**Screening crystals that contain cadmium for a target minimum direct gap**

The question was which of 14 crystals that contain cadmium had a minimum direct gap of 2.07 eV, within 0.09 eV. I calculated the minimum direct gap for one candidate at a time with r2SCAN in VASP 6.6.1. I used structures that had been relaxed beforehand with PBEsol.

Here is the mean atomic mass for each candidate, which was known beforehand.

| candidate | structure | mean atomic mass (u) |
|---|---|---|
| ZnCd3S4 | Cmmm | 66.36 |
| CdPbSe2 | P3m1 | 119.39 |
| Zn3CdHgS5 | R3m | 66.94 |
| Nb2Cd2O7 | Fd-3m | 47.51 |
| CdSnO3 | Pnma | 55.82 |
| Cd2HgSeS2 | P3m1 | 94.75 |
| CdHgSn2Te4 | Cm | 132.60 |
| MgCd3HgS5 | R3m | 72.24 |
| MgCd2SeS2 | P3m1 | 65.37 |
| Mg4ZnCdO6 | P-3m1 | 30.92 |
| KCdAs | P4/nmm | 75.48 |
| Mg2CdO3 | P6_3mc | 34.84 |
| Cd2HgTe3 | I-4m2 | 134.70 |
| Cd2SO | P4/mmm | 68.22 |

For crystals that contain cadmium, a higher mean atomic mass had mostly gone with a smaller minimum direct gap in earlier results. I chose candidates with that in mind.

The first candidate was Nb2Cd2O7, and its minimum direct gap came out as 3.04 eV. The result was above the target, so the next candidate needed a higher mean atomic mass. I chose Cd2HgSeS2 (94.75 u), which gave 0.43 eV. A linear estimate from the previous two results put the target at a mean atomic mass near 65.07 u. Next was MgCd2SeS2, whose mean atomic mass of 65.37 u was the closest left, and it came out at 2.01 eV. With this crystal inside the tolerance, the search was complete after three runs.